# Finding the pressure at which FeCo3Ge (Cmcm) reaches a target lattice parameter b

Using SevenNet-l3i5 in SevenNet 0.13.0, I look for the pressure at which FeCo3Ge (Cmcm) reaches a lattice parameter b of 14.204 Å, within 0.003 Å. I can run calculations only at the following settings: 0, 2, 4 and 6 GPa.

Starting at 0 GPa, I get 14.150 Å.

My first run used the setting at one end of the range, and its result came out too low. That leaves only settings on one side, so I ran 4 GPa next, which gives 14.202 Å. This result lies within the tolerance of the target, and I stop after two runs.